Among 12 crystals that contain bromine, find one with a band gap of 2.05 eV to within 0.10 eV. Each candidate needs its own HSE06@PBE calculation in GPAW. The calculations used structures already relaxed with a different method, PBEsol.

We start from the mean atomic mass, which is known for all candidates:

```
candidate	mean atomic mass (u)
Cs2TeBr3Cl3 (Fmm2)	82.2
Ag2BrCl (Amm2)	82.8
KNa3Br4 (Pm-3m)	53.5
In2BrN (R3m)	80.9
Cs2AgAsBr6 (Fm-3m)	92.8
NaBr (CsCl type)	51.4
Ag4BrCl3 (Pm-3m)	77.2
CsPbIBr2 (Amm2)	125.4
K2SeI3Br3 (R3m)	86.4
CsKPb2Br6 (Amm2)	106.6
NaAgBr2 (R-3m)	72.7
KBr2Cl (P4/mmm)	58.6
```

Among crystals that contain bromine, a higher mean atomic mass mostly goes with a smaller band gap. We use this to choose the next candidate. Our first choice is KBr2Cl. The calculation gives 2.76 eV. This is above the target. Next comes NaAgBr2, whose mean atomic mass is higher: 72.7 u. It gives 3.45 eV. So NaAgBr2 moved us away from the target. The rule of thumb fails here, and the mean atomic mass is not the whole story. The search goes on. A higher mean atomic mass should bring the value down. So we try Cs2AgAsBr6, at 92.8 u. The result is 1.42 eV. A straight line through the last two results puts the target at a mean atomic mass of about 86.6 u. Of the candidates left, K2SeI3Br3 comes nearest, at 86.4 u, and it gave 1.69 eV. The last two results, joined by a straight line, point to a mean atomic mass of roughly 77.9 u. Next: Ag4BrCl3 (77.2 u), result 2.01 eV. The search ends here. This crystal is the one.